# Which of the oxygen vacancies has the wanted defect formation energy

Among 14 oxygen vacancies, we look for one with a defect formation energy of 4.179 eV, to within 0.200 eV. Each candidate is calculated in turn with MACE-MPA-0+D3(BJ), using MACE.

Earlier calculations give the maximum shift of a host atom of each candidate, as listed below.

| candidate | crystal structure | defect | max. shift of a host atom (Å) |
|---|---|---|---|
| HfO2 | P2_1/c | O vacancy (4-fold site), cell of 23 atoms | 0.10 |
| ZrGe3O8 | Pmmm | O vacancy (site 1 of 4), cell of 35 atoms | 0.23 |
| Ta2NbSbO10 | Cm | O vacancy (site 1 of 8), cell of 27 atoms | 0.47 |
| Si2CO6 | C2 | O vacancy (site 3 of 3), cell of 35 atoms | 0.50 |
| Zr3HfO8 | P-42m | O vacancy (next to 1 Hf and 1 Zr), cell of 23 atoms | 0.22 |
| ZrHfSi2O8 | I-4m2 | O vacancy (site 1 of 2), cell of 35 atoms | 0.20 |
| ZrHfO4 | P-4m2 | O vacancy (next to 2 Zr), cell of 23 atoms | 0.11 |
| Ti2SO | Imm2 | O vacancy, cell of 31 atoms | 0.29 |
| Sr2HfO4 | P4_2/ncm | O vacancy (site 3 of 3), cell of 27 atoms | 0.10 |
| Ga2CdO4 | spinel | O vacancy, cell of 27 atoms | 0.60 |
| MgZn2O3 | Cmc2_1 | O vacancy (next to 4 Zn), cell of 23 atoms | 0.30 |
| ZrGeSn2O8 | I-4 | O vacancy (next to 2 Sn and 1 Zr), cell of 23 atoms | 0.46 |
| BaSr2Ti3O9 | P-3m1 | O vacancy (site 1 of 2), cell of 29 atoms | 0.19 |
| Cu2O | Pn-3m | O vacancy, cell of 23 atoms | 0.35 |

We are guided by earlier results for oxygen vacancies, in which those with a larger maximum shift of a host atom mostly show a lower defect formation energy.

First we calculate the O vacancy in HfO2 and obtain 6.752 eV. That is too high, so we turn to a crystal with a larger maximum shift of a host atom: the O vacancy in Cu2O, whose maximum shift of a host atom is 0.35 Å. It gives 2.161 eV. Treating the last two results as lying on a straight line, we expect the target near a maximum shift of a host atom of 0.24 Å. We take the O vacancy in ZrGe3O8, whose maximum shift of a host atom of 0.23 Å is closest, and get 4.196 eV. This crystal satisfies the requirement, and we can stop after three runs.